**Tl8Te2SeC4S (R3m): biaxial strain in the (11-20) plane required for a target volume per atom**

The biaxial strain in the (11-20) plane is sought at which Tl8Te2SeC4S (R3m) has a volume per atom of 24.99 Å³, within 0.06 Å³, using calculations with PBEsol in the unnamed code. Calculations are available only at -2, -1, 0, +1 and +2 %.

The initial run at +2 % yields 25.60 Å³.

It is known that stretching a crystal usually gives it more volume. As the current value is too high, the next run uses +1 % and gives 25.26 Å³.

Drawn through the last two runs, a straight line meets the target at about +0.2 %. The next run is at 0 %, the nearest setting, and gives 24.97 Å³.

With this value inside the tolerance, no further runs are needed.